Candidates from films with (001) faces that contain oxygen with a target electron affinity

To find which of 14 films with (001) faces that contain oxygen reaches an electron affinity of 4.428 eV within 0.100 eV, the electron affinity is calculated for one candidate after another with PW91 in GPAW 26.7.0. All calculations start from structures previously relaxed with PBEsol.

Candidates and their band gap, from prior calculations:

```
candidate,crystal structure,film,band gap (eV)
Ti2SO3(001),–,"9 Å, S at the surface",2.0
ZrTiO4(001),P2/c,12.7 Å,2.3
Li2HIO(001),Pnma,9.7 Å,3.8
SiO2(001),P4_32_12,4.6 Å,1.8
TeO2(001),–,"9 Å, Te at the surface",2.4
Si2Te3O10(001),–,"9 Å, Si at the surface",3.3
TiO2(001),–,"9 Å, O at the surface",2.7
MnO2(001),rutile,5.7 Å,0.2
MnWO4(001),P2/c,7.5 Å,0.7
MgZr2O5(001),Cmcm,15.6 Å,3.6
Te3Se2O10(001),–,"9 Å, Se at the surface",2.4
ZnO(001),rock salt,10.7 Å,0.9
SnO2(001),rutile,9.6 Å,0.7
Ti2SeO3(001),–,"9 Å, Se at the surface",1.7
```

In earlier results for films with (001) faces that contain oxygen, the electron affinity is mostly smaller when the band gap is larger. This is used to choose the next candidate. The search starts with ZrTiO4(001), which gives 3.862 eV. To bring the value up, SiO2(001) is taken next, with a smaller band gap of 1.8 eV. It gives 4.455 eV. The target value 4.428 eV is met by this crystal, and the search stops.